## Matching a target surface energy within films with (111) faces

Which of 13 films with (111) faces has a surface energy of 0.61 J/m², within 0.10 J/m²? I calculate the surface energy one candidate at a time with PET-OMat-S in UPET. For each candidate, the mean nearest-neighbour distance is already known from earlier calculations:

| candidate | crystal structure | film | mean nearest-neighbour distance (Å) |
|---|---|---|---|
| ScAl3(111) | Cu3Au type | 14.1 Å | 2.8763 |
| Ta(111) | bcc | 7.6 Å | 2.6981 |
| In2Au(111) | antifluorite | 7.5 Å | 2.8609 |
| YB6(111) | Pm-3m | 7.0 Å | 1.7931 |
| Rb2S(111) | antifluorite | 18.1 Å | 3.3954 |
| Fe3Ge(111) | Cu3Au type | 6.2 Å | 2.5270 |
| Mn8N(111) | Fm-3m | 8.2 Å | 2.0269 |
| GaFe3(111) | Cu3Au type | 8.4 Å | 2.5259 |
| Cs2SnI6(111) | Fm-3m | 13.9 Å | 3.1821 |
| Cu2O(111) | Pn-3m | 4.9 Å | 1.8419 |
| Pd(111) | fcc | 15.9 Å | 2.7830 |
| IrSi2(111) | fluorite | 13.1 Å | 2.4520 |
| Mg2Sn(111) | antifluorite | 7.8 Å | 2.8866 |

I rely on a trend from earlier results for films with (111) faces: those whose mean nearest-neighbour distance is larger mostly have a surface energy that is lower.

The first candidate is ScAl3(111), and its surface energy comes out as 1.13 J/m².

The result is above the target. Next is Cs2SnI6(111), whose mean nearest-neighbour distance is larger at 3.1821 Å. It gives 0.02 J/m².

Fitting a straight line to the last two results gives a mean nearest-neighbour distance of about 3.0196 Å. The nearest candidate left is Mg2Sn(111), at 2.8866 Å, which gives 0.43 J/m².

Outcome: no match. By my results and the rule guiding the search, the wanted mean nearest-neighbour distance lies between 2.8763 Å and 2.8866 Å. None of the candidates I have not yet tried falls inside those bounds. The closest was Mg2Sn(111), at 0.43 J/m².